My aim was to find a crystal among 10 crystals with the rock-salt structure that contain tellurium with a bulk modulus of 56.55 GPa, allowing a deviation of 1.00 GPa. Each candidate was calculated separately with PBEsol in VASP. The following table shows the formation energy of the candidates, as known from earlier calculations.

| candidate | formation energy (eV/atom) |
|---|---|
| BeTe | 0.096 |
| LaTe | -1.605 |
| GeTe | -0.088 |
| BaTe | -1.792 |
| MgTe | -0.824 |
| ZnTe | -0.164 |
| CdTe | -0.257 |
| ScTe | -1.151 |
| EuTe | -1.704 |
| HgTe | -0.063 |

For crystals with the rock-salt structure that contain tellurium, earlier results suggest that the bulk modulus is mostly higher when the formation energy is higher. I used this rule to pick candidates.

My first calculation was for ZnTe, with a result of 64.61 GPa. Since the result was above the target, I moved to a lower formation energy and tried MgTe (-0.824 eV/atom), which gave 50.36 GPa. The value was too low. I therefore picked CdTe, with a higher formation energy of -0.257 eV/atom, and got 56.06 GPa. That meets the target of 56.55 GPa within the tolerance, so this is the crystal I wanted, found after three runs.